## A target basal-plane phonon-limited resistivity at 300 K among crystals of the CdI2 type

Aim: among 13 crystals of the CdI2 type, find one with a basal-plane phonon-limited resistivity at 300 K of 21.78 μΩ cm, within 0.80 μΩ cm. Candidates are calculated one by one with r2SCAN in the unnamed plane-wave code. The Drude plasma energy of every candidate is already known from earlier calculations. The values are these.

\begin{tabular}{lr}
\hline
candidate & Drude plasma energy (eV) \\
\hline
Nb2Si & 5.1 \\
TiMo2 & 6.0 \\
Cu2Ir & 6.8 \\
CoTe2 & 4.5 \\
Na2F & 4.0 \\
Cu2Rh & 6.8 \\
PdTe2 & 5.3 \\
TaW2 & 7.2 \\
CaSi2 & 3.0 \\
TiW2 & 5.8 \\
Zr2C & 3.4 \\
Nb2C & 3.1 \\
Hf2N & 4.2 \\
\hline
\end{tabular}

For crystals of the CdI2 type, earlier results link a higher Drude plasma energy with a lower basal-plane phonon-limited resistivity at 300 K in most cases. That trend steers the choice of candidate.

Starting with Nb2Si, the result is 14.91 μΩ cm. Below the target, so the search moves to a lower Drude plasma energy. Hf2N, with 4.2 eV, gives 44.10 μΩ cm. Since the value is too high, CoTe2 is chosen for its higher Drude plasma energy of 4.5 eV. Its result is 21.26 μΩ cm. The crystal matches the target of 21.78 μΩ cm, so no further crystals need checking.